**Selecting from crystals of space group Cmc2_1 by shear modulus**

This section searches 9 crystals of space group Cmc2_1 for a shear modulus of 22.0 GPa, with a tolerance of 3.0 GPa. We compute the shear modulus of one candidate after another with PET-OMat-S+D3(BJ) in UPET. The following table gives, for every candidate, the mean nearest-neighbour distance known from earlier calculations.

```
candidate  mean nearest-neighbour distance (Å)
CdHg2S3                                  2.548
Na2Se2S                                  2.535
Si2N2O                                   1.672
In3BN4                                   1.855
In2BN3                                   1.783
GaIn2Sb3                                 2.715
GaIn2P3                                  2.422
ScIn2N3                                  2.120
Ge2N2O                                   1.801
```

The choice of the next candidate follows a trend seen in earlier results for crystals of space group Cmc2_1: a larger mean nearest-neighbour distance mostly comes with a lower shear modulus. The search starts with In2BN3. Its shear modulus is 92.4 GPa. Since the result exceeds the target, the next candidate has a larger mean nearest-neighbour distance. We take GaIn2Sb3 (2.715 Å) and find 21.8 GPa. With this crystal the search reaches its goal. It takes two runs in all.